At which biaxial strain in the (010) plane does HfTiGe2O8 (C2/m) have an effective hole mass of 1.57 mₑ, within 0.02 mₑ? To find out, we run r2SCAN calculations in VASP 6.6.1 at several settings. Here the available settings are -2, -1, 0, +1 and +2 %, and results exist for no others.

The first run, at +2 %, gives 1.89 mₑ. We started at one end of the available settings, and the value there is too high. Only the settings on the opposite side can help, so the next run uses 0 % and yields 1.70 mₑ. On a straight line through the last two points, the target lies at about −1.4 %. The closest setting we can use is −1 %, and there the result is 1.63 mₑ. Drawing a straight line through the last two results, we expect the target near −1.9 %. We therefore run at −2 %, the closest available setting, and obtain 1.58 mₑ. With this result inside the tolerance, the search is finished.